## HfTi2TaSi4 (Pmmm): lattice parameter b as controlled by pressure

Using PBEsol in VASP, the pressure was adjusted from run to run to bring the lattice parameter b of HfTi2TaSi4 (Pmmm) to 4.2523 Å, within 0.0090 Å. The available settings are limited to 0, 3, 6 and 12 GPa.

Starting at 0 GPa, the value obtained is 4.4346 Å.
The value so far is too high. Since pressure usually shortens the lattice parameters, the next run used 3 GPa, which gave 4.3829 Å.
A straight line through the last two runs reaches the target at about 10.6 GPa. The nearest available setting is 12 GPa, which gives 4.2466 Å.
This meets the target within the tolerance, and the search finished after three runs.